Calculations with PBEsol in VASP 6.6.1 are used to find out at which pressure the mean nearest-neighbour distance of Ti7C3N4 (I4mm) equals 2.1064 Å, within 0.0005 Å. Only the following settings are available for runs: 0, 1.5, 3 and 4.5 GPa.

We begin at 0 GPa and obtain 2.1096 Å. The value so far is too high. Since pressure usually brings the atoms closer together, the next setting should be 3 GPa. The run at 3 GPa gives 2.1028 Å.

Drawing a straight line through the last two results, we expect the target near 1.4 GPa. We run at 1.5 GPa, the closest setting available, and obtain 2.1061 Å. We have reached the target of 2.1064 Å within the tolerance, which ends the search.